### Searching crystals of space group Pm that contain silicon for a chosen density

Which of 14 crystals of space group Pm that contain silicon has a density of 5.2 g/cm³, within 0.3 g/cm³? We calculate the density with PBEsol in VASP, one candidate at a time.

For every candidate, the mean atomic mass is already known. It is given in the following table.

```
candidate,mean atomic mass (u)
Hf3NbAlSi3,92.5
HfSi2GeO8,36.3
NiPd2RuSi4,60.6
Si7Ge,33.7
CoPt5Si2Ge,129.2
HfTi3Si2Ge2,65.4
ZrTiSi2,48.8
Pt3IrSi4,111.2
SiGe5Sn2,78.6
HfTa3Si4,104.2
PtIr3Si2Ge2,121.6
Hf2Ni2Si3Ge,78.9
CoNi2IrSi4,60.1
VPt7Si5Ge3,110.9
```

Earlier results for crystals of space group Pm that contain silicon show that those with a higher mean atomic mass mostly have a higher density. We use this to guide the choice of the next candidate.

1. A first calculation for Pt3IrSi4 gives 12.6 g/cm³.
2. Too high. The next choice is ZrTiSi2, with a lower mean atomic mass of 48.8 u, and it yields 5.1 g/cm³.

The search ends here, as this crystal matches what we were looking for.